Locating the biaxial strain in the (0001) plane at which Ga2TeS (P-6m2) reaches a set in-plane stress

The aim is to find the biaxial strain in the (0001) plane at which Ga2TeS (P-6m2) has an in-plane stress of −1.604 GPa, to within 0.100 GPa. Calculations use PBE+D3(BJ) in VASP. We can run the calculation at -1.5, -0.75, +0.75 and +1.5 %, but not at any other setting.

At +0.75 %, the first result is 0.729 GPa.

Setting −1.5 % is tried next and gives −1.617 GPa. The choice follows from the last result being too high, since more stretching needs more tensile stress.

The result is close enough to −1.604 GPa, and no further runs are needed.

An interpolation between the runs puts the exact value of −1.604 GPa at about −1.488 %.